**Matching a required formation energy among crystals that contain cadmium**

Among 15 crystals that contain cadmium, which one reaches a formation energy of -0.40 eV/atom within 0.08 eV/atom? PBE+D3(BJ) calculations in SIESTA test one candidate at a time.

Earlier calculations give the volume per atom of each candidate:

| candidate | structure | volume per atom (Å³) |
|---|---|---|
| Cd2SiGeO6 | R3 | 11.139 |
| CdHgS2 | P3m1 | 25.960 |
| MgZn6CdO8 | Cm | 12.649 |
| MgZnCdHgTe4 | I-4 | 33.021 |
| Cd7Se6S | Imm2 | 28.280 |
| Zn4CdSe5 | I-4m2 | 24.315 |
| MgZnCd2Se4 | Imm2 | 26.996 |
| Cs2CdCl2F2 | I4/mmm | 29.087 |
| CdS | wurtzite | 25.305 |
| MgZn6CdS8 | P-42m | 20.828 |
| Cs2CdF4 | I4/mmm | 21.389 |
| ZnCdHgTe3 | P3m1 | 33.455 |
| MgCdS10 | C2/m | 21.943 |
| Cd3TeSeS | Cc | 29.637 |
| Na2Cd3Te4 | P-43m | 33.035 |

Among crystals that contain cadmium, a larger volume per atom has mostly gone with a higher formation energy in earlier results, and the search uses this as a guide.

1. First comes CdHgS2. Its formation energy is -0.50 eV/atom.
2. To raise the result, a crystal with a larger volume per atom is taken: MgZnCd2Se4 (26.996 Å³). Its result is -0.72 eV/atom.
3. Against the rule of thumb, MgZnCd2Se4 moved the result away from the target. The volume per atom alone does not decide the outcome. To raise the result, a crystal with a larger volume per atom is taken: Cd3TeSeS (29.637 Å³). Its result is -0.51 eV/atom.
4. The result is too low. A crystal with a larger volume per atom follows, MgZnCdHgTe4 at 33.021 Å³, and gives -0.36 eV/atom.

This crystal meets the target of -0.40 eV/atom within the tolerance and is the one that was looked for.